PET-OMat-S+D3(BJ) calculations in UPET are used to find the pressure at which the change in volume per atom of HfSe2 (P4_2/nmc) equals −1.79 % to within 0.08 %. Runs are available at 0.5, 1, 1.5 and 2 GPa and at no other settings.

The first run, at 0.5 GPa, gives −0.60 %. With the first run at a limit of the range and its value too high, the remaining choices all lie on one side. The run at 1 GPa yields −1.19 %. At 1.5 GPa, the available setting closest to the linear estimate of 1.51 GPa from the last two runs, the result is −1.76 %. That is within the tolerance, and the search stops here, after three runs in total.